### Which of the crystals of space group P-4m2 has the wanted band gap

There are 12 crystals of space group P-4m2 to choose from. We want one with a band gap of 1.14 eV, give or take 0.06 eV. We calculate one candidate at a time with WC in FLEUR MaX-R8.1. The structures used here come from an earlier relaxation with r2SCAN.

The table below gives the known mean atomic mass of every candidate.

\begin{tabular}{lr}
\hline
candidate & mean atomic mass (u) \\
\hline
GaInSb2 & 107 \\
GaInP2 & 62 \\
Mg2SeS & 40 \\
InAuSe2 & 117 \\
GaInAs2 & 84 \\
Fe3Co3Pt2 & 92 \\
SiGe2Sn & 73 \\
SiSnC2 & 43 \\
LuNbO4 & 55 \\
MgZn3O4 & 36 \\
Al2CS & 25 \\
GaAlP2 & 40 \\
\hline
\end{tabular}

For crystals of space group P-4m2, earlier results show that the mean atomic mass and the band gap mostly move in opposite ways. So a higher mean atomic mass points to a smaller band gap. I chose candidates with this in mind.

The search begins with InAuSe2. Its band gap is 0.00 eV.

That value is too low. We move to a lower mean atomic mass and take SiGe2Sn, whose mean atomic mass is 73 u. The result is 0.00 eV.

The result is below the target. The next candidate should have a lower mean atomic mass. We choose MgZn3O4, at 36 u. It gives 1.15 eV.

This result is within the tolerance, so the search is over. This is the crystal we wanted.